# Density of SrHfBi2Sb2 (Aem2) as a function of biaxial strain in the (100) plane

The question is which biaxial strain in the (100) plane brings the density of SrHfBi2Sb2 (Aem2) to 8.69 g/cm³, within 0.02 g/cm³. It is answered with PET-MAD-S 1.6 in UPET 0.3.1. Values are available at -1.5, 0, +1.5 and +3 %. Other settings have no entries.

We start at +1.5 %. This gives 8.38 g/cm³. The value so far is too low. Since stretching a crystal usually lowers its density, the next run uses -1.5 %. It gives 8.68 g/cm³. This matches the target of 8.69 g/cm³ within the tolerance. The search stops after two runs.